# Screening of crystals of space group P1 for band gap

The aim is to find, among 13 crystals of space group P1, one with a band gap of 0.598 eV to within 0.100 eV. Candidates are calculated one after another using r2SCAN in GPAW.

The following table lists the formation energy of each candidate, known from earlier calculations.

| candidate | formation energy (eV/atom) |
|---|---|
| Zn4Si3GeN8 | -0.78 |
| Si22SnC | 0.07 |
| Si3Ge2Sn3 | 0.28 |
| Cu3SbS4 | -0.26 |
| Rb2Au2I3Cl3 | -1.06 |
| Rb8SiGeO8 | -1.94 |
| CaMgGe4O10 | -2.17 |
| Cd4TeSe2S | -0.71 |
| Mg3ZnSi2Ge2N8 | -0.93 |
| Al3InAs2P2 | -0.61 |
| TaNbP2 | -1.07 |
| Hg2GeSnBi3P | 0.12 |
| Mg3Zn2Cd5Se4S6 | -1.05 |

Previous results show a trend within crystals of space group P1: a higher formation energy mostly goes with a smaller band gap. The search uses this to choose.

For the first candidate, Mg3Zn2Cd5Se4S6, the band gap comes out as 1.818 eV. Since the result exceeds the target, the next candidate is Al3InAs2P2, with a higher formation energy of -0.61 eV/atom. Its result is 1.814 eV. Too high a result leads to Si22SnC, a candidate with a higher formation energy (0.07 eV/atom). The calculation gives 0.602 eV. That crystal meets the target of 0.598 eV, and the search stops here.